Among 9 point defects in crystals that contain cadmium, we look for a crystal whose change in volume per atom equals 2.08 % within 0.20 %. Each candidate is calculated in turn with AM05 in SIESTA 5.4.2.

The following table gives the distance to the site's neighbours of each candidate as obtained in earlier calculations.

```
candidate  crystal structure                                                              defect  mean distance to neighbours (Å)
CdAs2                 I4_122                                                              25% Bi                           2.8775
Li2ZnCdP2                R3m  Pd-doped, +2% biaxial strain in the (0001) plane, cell of 24 atoms                           2.4951
CdO                rock salt                                                              25% Cr                           2.3094
Mg4CdAg5              P4/mmm                                                              25% In                           2.9575
CsCdF3                  R-3m   Sr-doped, +3% biaxial strain in the (111) plane, cell of 40 atoms                           3.0017
CdS              zinc blende                                          Cl-doped, cell of 32 atoms                           2.7786
ZnCd2Te3                P3m1                                          In-doped, cell of 24 atoms                           2.9560
Li2CdPd              Heusler                                                              25% In                           2.7014
MgZn2CdO4               Pmm2   Ga-doped, −3% biaxial strain in the (100) plane, cell of 32 atoms                           1.8859
```

For point defects in crystals that contain cadmium, earlier results link a larger distance to the site's neighbours to a larger change in volume per atom in most cases, which directs the search.

The first candidate, Li2CdPd with 25% In, gives 0.04 %.

The value falls short of the target, and we choose Mg4CdAg5 with 25% In, whose distance to the site's neighbours is larger at 2.9575 Å. It gives 2.17 %.

With this result, the search finds the crystal that matches the target of 2.08 %.